Of 11 mercury-doped crystals, one with a change in volume per atom of -1.2 %, within 0.1 %, is sought. Each candidate is calculated in turn with PBE+D3(BJ) in GPAW. Distance to the site's neighbours of the candidates, from earlier calculations:

| candidate | crystal structure | defect | mean distance to neighbours (Å) |
|---|---|---|---|
| Ga2In2TeSe3 | P3m1 | Hg-doped, cell of 32 atoms | 2.658 |
| GaInTe2 | P-6m2 | Hg-doped, cell of 32 atoms | 2.820 |
| AlGa5As6 | P3m1 | Hg-doped, cell of 36 atoms | 2.604 |
| Al4TeSeS2 | P3m1 | Hg-doped, cell of 32 atoms | 2.647 |
| InSe | R3m | Hg-doped, cell of 28 atoms | 2.726 |
| GaInSeS | R3m | Hg-doped, cell of 28 atoms | 2.664 |
| GaInTeSe | P-6m2 | Hg-doped, cell of 32 atoms | 2.822 |
| Ga4SeS3 | Cm | Hg-doped, cell of 32 atoms | 2.615 |
| VSbS4 | P-6m2 | Hg-doped, cell of 24 atoms | 2.634 |
| Ga4TeSe3 | P3m1 | Hg-doped, cell of 32 atoms | 2.773 |
| Ga2SeS | P-6m2 | Hg-doped, cell of 32 atoms | 2.629 |

Trend for mercury-doped crystals from earlier results: larger distance to the site's neighbours, mostly smaller change in volume per atom. The candidates are chosen accordingly.

1. First, Hg-doped AlGa5As6. Result: 1.0 %.
2. Since the last result is too high, the next candidate has a larger distance to the site's neighbours: Hg-doped Ga4TeSe3, at 2.773 Å, giving 0.1 %.
3. Too high, so a crystal with a larger distance to the site's neighbours is next: Hg-doped GaInTeSe, with distance to the site's neighbours 2.822 Å. It gives -1.3 %.

This meets the target of -1.2 %, so the search ends with this crystal.